Using LDA in SIESTA, I went through 12 crystals of space group P2_1 that contain germanium one at a time to find one with a formation energy of −0.16 eV/atom, allowing 0.02 eV/atom.

Each candidate's mean atomic mass was known in advance and is given here.

| candidate | mean atomic mass (u) |
|---|---|
| WMoGe2 | 106.26 |
| CoPdGe2 | 77.65 |
| PdRuGe2 | 88.19 |
| IrMoGe2 | 108.36 |
| CoPtGe2 | 99.82 |
| Co2SiGe | 54.65 |
| Mg2SiGeN4 | 25.67 |
| PdIrGe2 | 110.97 |
| CoNiGe2 | 65.72 |
| RuMoGe2 | 85.57 |
| PdWGe2 | 108.88 |
| NiPdSiGe | 66.46 |

In earlier results for crystals of space group P2_1 that contain germanium, the formation energy was mostly higher when the mean atomic mass was higher, which I used to pick the next candidate.

The first candidate was PdWGe2, and its formation energy came out as −0.11 eV/atom. Since the value was too high, I went for IrMoGe2, with a lower mean atomic mass of 108.36 u. It came out at −0.16 eV/atom. With this crystal inside the tolerance, the search was complete after two runs.